Search over biaxial strain in the (0001) plane for In2SeS (P-6m2): the maximum zone-centre phonon frequency without LO shift should come to 261.39 cm⁻¹ within 1.00 cm⁻¹. Calculations: PBE+D3(BJ), GPAW 26.7.0. Runs are limited to 0, +1, +2 and +3 %.

At +1 % the calculation gives 268.17 cm⁻¹. The value is above the target, and the direction is not yet known. Second run at +2 % gives 261.54 cm⁻¹. This is within the tolerance, so the search ends.